Here the biaxial strain in the (11-20) plane is varied until the calculated mean nearest-neighbour distance of AlCu7 (R-3m) lies within 0.0030 Å of 2.5073 Å. All runs use PBEsol in VASP. No runs can be made between the listed settings, which are -2.4, -1.6, -0.8 and 0 %.

The first run, at -2.4 %, gives 2.4656 Å.

The latest result is too low. The next setting is taken from the side indicated by the fact that stretching a crystal usually moves its atoms apart, so the search proceeds to -1.6 %, where the value is 2.4855 Å.

A straight line through the last two runs reaches the target at about -0.72 %. The nearest available setting is -0.8 %, which gives 2.5056 Å.

Since the result falls inside the tolerance, the search is complete after three runs.